Volume per atom of Zr2HfTiO8 (Pm) as a function of biaxial strain in the (100) plane

Which biaxial strain in the (100) plane brings the volume per atom of Zr2HfTiO8 (Pm) to 11.29 Å³? We accept results within 0.02 Å³. Each run is done with UPET at the PET-OMat-S+D3(BJ) level. Runs are only possible at -2.25, -1.5, -0.75 and 0 %.

The search begins at -2.25 %, with a result of 10.94 Å³. So far the result is too low. From physics, stretching a crystal usually gives it more volume. The next setting is chosen on the side this points to. -0.75 % gives 11.17 Å³. The last two runs suggest, by a straight line, a setting of about +0.03 %. The closest we can use is 0 %. It gives 11.29 Å³. This matches 11.29 Å³ within the tolerance. No further runs are needed.